The biaxial strain in the (100) plane at which the mean nearest-neighbour distance of CaZrNi4Ge4 (C2/m) reaches 2.4443 Å, within 0.0005 Å, was determined by calculations with PBEsol in GPAW 26.7.0. Runs can only be carried out at the following settings: -1, -0.5, 0, +0.5 and +1 %.

The first run, at 0 %, gave 2.4416 Å. The run so far gave a value that is too low, and stretching a crystal usually moves its atoms apart. This points towards +0.5 %, which was run next and gave 2.4444 Å. With this result the target of 2.4443 Å is reached within the tolerance, and the search was ended after two runs.